The question here is at which share of Zn replaced by Cd the density of ZnS (zinc blende) reaches 4.602 g/cm³, within 0.030 g/cm³. We answer it with PET-OMAD-S calculations in UPET 0.3.1. The list of possible settings is short: 0, 25, 50, 75 and 100 %. Nothing outside that list can be run.

We begin at 100 %, which gives 4.848 g/cm³.

Starting at the edge of the available settings gave a value above what we want. Nothing lies past that edge, so the search can only continue inward, with 50 %. That run gives 4.598 g/cm³.

This is close enough to 4.602 g/cm³, and we can stop after two runs.